A crystal with a Young's modulus of 167.66 GPa, within 10.00 GPa, was sought among 12 crystals that contain nitrogen. The Young's modulus was calculated for one candidate after another with PET-OMAD-S+D3(BJ) in UPET 0.3.1.

The formation energy of each candidate is known from earlier calculations and is listed below.

| candidate | structure | formation energy (eV/atom) |
|---|---|---|
| Mg3Zn3Al4N8 | C2 | -0.8456 |
| YSc3InN5 | Cm | -1.6933 |
| Zn6AlGa2BN8 | P1 | -0.2782 |
| NaAlSi2N4 | I-4 | -1.1739 |
| YScInN3 | Imm2 | -1.3496 |
| ScAlN2 | P4/mmm | -1.6891 |
| Zn2NCl | P3m1 | -0.3381 |
| Si5PbN8 | Pm | -0.8226 |
| Si3Ge2SnN8 | Pm | -0.6588 |
| YScGa2N4 | R-3m | -1.1339 |
| ScAl2GaN4 | R3m | -1.3310 |
| Zn2NCl | R3m | -0.3429 |

Among crystals that contain nitrogen, earlier results indicate that the Young's modulus is mostly lower where the formation energy is higher. This served as a guide in the search.

The search was started with Si5PbN8, which gave 220.74 GPa.

The result exceeded the target, and Si3Ge2SnN8, whose formation energy was -0.6588 eV/atom, was chosen for its higher formation energy. It gave 186.86 GPa.

To bring the result down, Zn2NCl (R3m) was taken next, as its formation energy of -0.3429 eV/atom is higher. It gave 40.29 GPa.

The search has been stopped without a match. From the results so far and the rule that guided the search, the wanted crystal should have a formation energy between -0.6588 eV/atom and -0.3429 eV/atom, but none of the untried candidates falls in that range. The closest result was that of Si3Ge2SnN8, with 186.86 GPa.